## A target maximum zone-centre phonon frequency without LO shift among crystals of space group P2/m

The search covers 8 crystals of space group P2/m. The goal is a maximum zone-centre phonon frequency without LO shift within 20 cm⁻¹ of 167 cm⁻¹, computed with MACE-MPA-0 in MACE 0.3.16 for one candidate after another.

The candidates and their known mean atomic masses:

\begin{tabular}{lr}
\hline
candidate & mean atomic mass (u) \\
\hline
NiPtMo2 & 111.4 \\
GaInAg2O4 & 58.0 \\
NbMo & 94.4 \\
Ti3Nb2Ru5 & 83.5 \\
Ti3Al2Cu & 43.5 \\
Pb4Te2SeS & 149.4 \\
RhIr3O8 & 67.3 \\
ZnHgPb6Se8 & 133.8 \\
\hline
\end{tabular}

Among crystals of space group P2/m, a higher mean atomic mass has mostly gone with a lower maximum zone-centre phonon frequency without LO shift in earlier results, and the search uses this.

1. The first candidate is Ti3Al2Cu, with a maximum zone-centre phonon frequency without LO shift of 316 cm⁻¹.
2. To bring the value down, the next choice has a higher mean atomic mass: RhIr3O8, with 67.3 u, giving 647 cm⁻¹.
3. RhIr3O8 goes against the rule of thumb, since its result lies further from the target. The mean atomic mass alone does not decide the outcome. To bring the value down, the next choice has a higher mean atomic mass: Pb4Te2SeS, with 149.4 u, giving 150 cm⁻¹.

The result meets the target, so this crystal ends the search.